Calculations with PBEsol in Quantum ESPRESSO determine which pressure brings the lattice parameter a of MnCoS (half-Heusler) to 5.3288 Å, within 0.0030 Å. For this search, runs are limited to 0, 1.5, 3 and 6 GPa.

A first calculation at 0 GPa gives 5.3456 Å.

1.5 GPa is chosen next because the value so far is too high and pressure usually shortens the lattice parameters. It gives 5.3288 Å. The result matches 5.3288 Å within the tolerance. The search ends here.